The aim was to identify, among 12 crystals that contain magnesium, a crystal whose volume per atom equals 9.656 Å³ to within 0.700 Å³. Calculations at the PET-OMat-S+D3(BJ) level were run with UPET 0.3.1 for one candidate at a time. The mean atomic mass, already known for each candidate, is listed in the following table.

```json
[
  {"candidate": "Mg6Te2Se3S (P3m1)", "mean atomic mass (u)": 56},
  {"candidate": "MgSiN2 (P3m1)", "mean atomic mass (u)": 20},
  {"candidate": "MgSiN2 (Pna2_1)", "mean atomic mass (u)": 20},
  {"candidate": "LiMgN (P4_2/mmc)", "mean atomic mass (u)": 15},
  {"candidate": "Mg2In2Te2S3 (P-3m1)", "mean atomic mass (u)": 70},
  {"candidate": "MgZn2CdS4 (P3m1)", "mean atomic mass (u)": 49},
  {"candidate": "Mg2AsI (R3m)", "mean atomic mass (u)": 63},
  {"candidate": "MgBe2N2 (P-3m1)", "mean atomic mass (u)": 14},
  {"candidate": "CaMg2HgO4 (R3m)", "mean atomic mass (u)": 44},
  {"candidate": "Mg3Sb2 (P-3m1)", "mean atomic mass (u)": 63},
  {"candidate": "NaLiMg2F6 (Amm2)", "mean atomic mass (u)": 19},
  {"candidate": "Mg3Zn3TeSe5 (P31m)", "mean atomic mass (u)": 66}
]
```

The selection is guided by earlier results for crystals that contain magnesium, in which a higher mean atomic mass mostly went with a larger volume per atom.

For Mg2In2Te2S3, calculated first, the result was 25.632 Å³. The value exceeds the target. Accordingly, MgSiN2 (P3m1), whose mean atomic mass is lower at 20 u, was calculated next and yielded 10.796 Å³. A linear estimate from the last two results indicated a mean atomic mass of about 16 u. The nearest remaining candidate, LiMgN (15 u), yielded 10.062 Å³. This crystal meets the tolerance and is recorded as the result of the search, which required three runs.